Question: at which strain along [001] under uniaxial stress does the transverse strain of NiPtMo (Imm2) reach -0.32 %, within 0.06 %? Answered by calculations with PBEsol in VASP. Restriction: the setting is limited to -2, -1, +1 and +2 %.

At -2 %, the first run gives 0.64 %. The value so far is too high. Since a crystal that is stretched in one direction usually shrinks across it, the next setting is -1 %, on the side this indicates. It gives 0.32 %.

Estimate (straight line, last two runs): +1.0 %. Available setting closest to it: +1 %, with -0.32 %. -0.32 % at +1 % is within the tolerance. Search finished after three runs.